This search finds the strain along [1-100] under uniaxial stress for which YAl2Si2 (P-3m1) reaches a volume per atom of 20.059 Å³, with a tolerance of 0.020 Å³. Runs use PET-OMat-S in UPET. The available settings are limited to -1.2, 0, +1.2 and +2.4 %. No other values can be run.

Run 1 is at 0 %: 20.148 Å³. Stretching a crystal usually gives it more volume. As the value is too high, -1.2 % is the next setting to try. It gives 20.050 Å³. The target is met within the tolerance, which ends the search. By interpolation, the setting for exactly 20.059 Å³ is about -1.09 %.